## Choosing the share of Si replaced by Ge to tune the mean nearest-neighbour distance of Mg2Si (antifluorite)

We searched for the share of Si replaced by Ge that brings the mean nearest-neighbour distance of Mg2Si (antifluorite) to 2.743 Å within 0.001 Å, using r2SCAN in VASP 6.6.1. The possible settings are 0, 25, 50, 75 and 100 %, and no others.

First result: 2.745 Å, at 50 %. The value is too high. With only one point, the direction is unclear, so we try 25 %, which gives 2.743 Å. That is within tolerance, so no further run is needed. The search took two runs.